The effective hole mass is calculated with PBE+D3(BJ) in VASP 6.6.1 for one candidate at a time, until one of 12 crystals of space group Pm gives 0.22 mₑ within 0.04 mₑ.

For each candidate, the minimum direct gap from previous calculations is shown in the table below.

| candidate | minimum direct gap (eV) |
|---|---|
| WMo3Se4S4 | 1.161 |
| LuNbP2I2 | 1.162 |
| W3MoTe2Se6 | 0.935 |
| GaInSeS | 0.703 |
| MoTeSe | 1.078 |
| ScSb3Te5Se | 0.486 |
| Ta2Re2Se3S5 | 1.244 |
| Ga4Se3S | 0.954 |
| In4Se3S | 0.380 |
| MgSn5O6 | 1.869 |
| ZrTiSeS5 | 0.653 |
| Al4Se3S | 1.217 |

Among crystals of space group Pm, a larger minimum direct gap has mostly been found together with a larger effective hole mass in earlier calculations, and the search is guided accordingly.

1. An effective hole mass of 0.46 mₑ is obtained for Al4Se3S, the first candidate.
2. Since the value is too high, Ga4Se3S is calculated next for its smaller minimum direct gap of 0.954 eV. The result is 0.26 mₑ.

With two runs made in total, this crystal is identified as the one sought.